Among 12 crystals of four elements, a crystal with a Young's modulus of 57 GPa, within 4 GPa, was sought. Candidates were calculated one after another using LDA in CP2K. The following values of volume per atom, one per candidate, came from earlier calculations.

\begin{tabular}{lr}
\hline
candidate & volume per atom (Å³) \\
\hline
SnPb2Te2S (P-3m1) & 28.87 \\
ScSb3Te2Se4 (R3m) & 26.76 \\
AlGaBiAs (I2\_12\_12\_1) & 26.12 \\
Al3BP2N2 (P-4m2) & 12.52 \\
GaSb3As3P (Pmm2) & 23.20 \\
BPS2O2 (C2) & 14.35 \\
AlGaSbAs (I2\_12\_12\_1) & 25.03 \\
CdPb2Te2S (P-3m1) & 27.58 \\
Al3BAs2P2 (Fmm2) & 18.60 \\
In2CuBiSe2 (I-4m2) & 27.57 \\
ZnCdTeSe (Pmm2) & 27.35 \\
ScAlSb2O6 (R3m) & 12.39 \\
\hline
\end{tabular}

For crystals of four elements, earlier results indicated that Young's modulus mostly fell as volume per atom rose, with a larger volume per atom giving a lower Young's modulus. Candidates were chosen accordingly.

Starting with ScSb3Te2Se4, the result was 62 GPa. The value was too high. The search moved to a larger volume per atom with ZnCdTeSe (27.35 Å³), which gave 55 GPa. This crystal was within the tolerance of the target, and the search ended after two runs.